For Pt5Mo (Cm), we want the biaxial strain in the (001) plane that gives a mean nearest-neighbour distance of 2.719 Å within 0.001 Å. Calculations with MACE-MPA-0 in MACE 0.3.16 settle this. Only the settings 0, +1, +2 and +3 % are available for runs.

We start at +1 % and obtain 2.737 Å.
We are above the target and cannot yet tell which way to move, so we run at 0 %. The result is 2.746 Å.
A straight line through the last two runs reaches the target at about +3.0 %. The nearest available setting is +3 %, which gives 2.719 Å.
That is within the tolerance, which ends the search after three runs.